## Tuning the lattice parameter a of Sc (hcp) through the pressure

Calculations with SevenNet-0 in SevenNet 0.13.0 locate the pressure at which the lattice parameter a of Sc (hcp) comes to 3.185 Å, accepting a deviation of 0.004 Å. We compute this quantity only at 0, 1.5, 3 and 4.5 GPa.

Starting at 0 GPa, we obtain a value of 3.266 Å. Because pressure usually shortens the lattice parameters and the present value is too high, we choose 3 GPa as the next setting. It gives 3.209 Å. Drawing a straight line through the two latest results places the target at about 4.3 GPa. At the nearest setting, 4.5 GPa, we find 3.185 Å. The result meets the tolerance, and no further runs are needed.